To find the number of layers at which the energy above the bulk of ScAlO3 (P3m1) comes to 1.475 J/m² (within 0.040 J/m²), I did a series of PBE+D3(BJ) calculations with VASP. Only 1, 2, 3 and 4 layers are available as settings for these runs.

Starting at 3 layers, the calculation gave 1.677 J/m².

Too high, but with only one run I couldn't tell which way to move. A second run at 2 layers gave 1.452 J/m².

That was close enough, so the search ended after two runs.